## Finding the share of N replaced by P at which RbTiCuN2 (P-4m2) reaches a target mean nearest-neighbour distance

For RbTiCuN2 (P-4m2), the aim is to find the share of N replaced by P at which the mean nearest-neighbour distance comes to 2.2641 Å, within 0.0200 Å, using PBEsol calculations in VASP. Only the settings 0, 25, 50, 75 and 100 % were available for the runs.

First, 75 % is tried, giving 2.3298 Å. The value is too high. Which way to move is not yet known from one run, so 25 % is tried next and gives 2.1929 Å. Drawing a straight line through the last two results puts the target at about 51 %, so the next run is at 50 %, the nearest setting available. It gives 2.2632 Å. With this value inside the tolerance, the search is complete after three runs.

The complete set of runs, arranged in the order in which they were made, is given in the table that follows.

| share replaced (%) | mean nearest-neighbour distance (Å) |
|---|---|
| 75 | 2.3298 |
| 25 | 2.1929 |
| 50 | 2.2632 |